# Finding the biaxial strain in the (010) plane at which Al3In2P4N (Cm) has the wanted in-plane stress

The question for Al3In2P4N (Cm) is at which biaxial strain in the (010) plane its in-plane stress reaches -3.597 GPa, within 0.300 GPa. We answer it with PBEsol calculations in SIESTA. Only the settings -2, -1, +1 and +2 % are available for runs.

A first run at +1 % yields 1.727 GPa. Our current value was too high. Physics helps here: more stretching needs more tensile stress. That fixes the side of the next setting, -1 %, and the run there gave -1.779 GPa.

From a linear estimate through the last two points, the target lies near -2.0 %. We ran the closest available setting, -2 %, and obtained -3.587 GPa. The value is within the tolerance, and we stopped the search at this point, after three runs in total.